ZrSnPb2O6 (Pmm2): finding the biaxial strain in the (001) plane that gives the wanted strain normal to the plane

Using PET-OMAD-S in UPET, I searched for the biaxial strain in the (001) plane at which ZrSnPb2O6 (Pmm2) has a strain normal to the plane of -0.67 %, to within 0.08 %. The available runs cover -1, -0.5, +0.5 and +1 % and nothing in between.

The first run, at -0.5 %, gives 0.48 %. With the value too high, I used what is known from physics: a crystal that is stretched in a plane usually gets thinner across it. That pointed me to +1 %, and the run gave -0.81 %. The target lies between the results at -0.5 % and +1 %, so I run +0.5 %, between them. It gives -0.42 %. This search has no successful setting. Between the neighbouring settings +0.5 % and +1 % the result passes the target of -0.67 %, but neither run lands within the tolerance. I record +1 %, at -0.81 %, as the closest. A straight line between the two results crosses the target at about +0.82 %.